The question here is at which pressure the mean nearest-neighbour distance of HfSiC2 (R3m) reaches 1.9486 Å, within 0.0010 Å. Calculations with PET-OMat-S+D3(BJ) in UPET 0.3.1 answer it. Since the calculations can only be done at 0, 3, 6 and 9 GPa, the question really comes down to which of these settings gets closest.

Starting at 0 GPa, the value is 1.9685 Å. The current result is too high, and pressure usually brings the atoms closer together. Putting those two together, the next setting to try was 6 GPa. It gave 1.9480 Å. That is within the tolerance, so the search stops here. An interpolation between the runs puts exactly 1.9486 Å at about 5.82 GPa.